This experiment searches 8 crystals that contain sulfur for a maximum atomic spin moment of 0.65 μB, allowing 0.03 μB either way. Each candidate is calculated separately with PBEsol, using FLEUR. All calculations start from structures that were relaxed earlier with PBE+D3(BJ).

The density of states near the Fermi level of each candidate is known from earlier calculations and is listed in the table below.

| candidate | structure | DOS within 0.2 eV of the Fermi level (states/eV per atom) |
|---|---|---|
| Re2TeS3 | P3m1 | 0.8 |
| ZrReS4 | P-6m2 | 0.6 |
| TiTeS | P-6m2 | 0.8 |
| VBiS4 | P-6m2 | 0.7 |
| VWTe2S2 | P-6m2 | 0.4 |
| ReWSeS3 | P3m1 | 0.6 |
| VSnSeS3 | P3m1 | 0.3 |
| Re2TeSe2S | P3m1 | 0.7 |

In earlier results for crystals that contain sulfur, those with a higher density of states near the Fermi level mostly had a smaller maximum atomic spin moment. This trend is used to decide which candidate to try next. The first run is for TiTeS and gives 0.00 μB. Since the value is too low, the next crystal should have a lower density of states near the Fermi level. The choice is ZrReS4, at 0.6 states/eV per atom, and it yields 0.00 μB. Because the last result falls short of the target, VSnSeS3 is taken next for its lower density of states near the Fermi level of 0.3 states/eV per atom. Its result is 1.08 μB. A straight line through the last two results puts the target at a density of states near the Fermi level of about 0.4 states/eV per atom. Of the remaining candidates, VWTe2S2 comes nearest (0.4 states/eV per atom), and it gives 0.65 μB. This value satisfies the tolerance, and the search among the crystals stops with this one.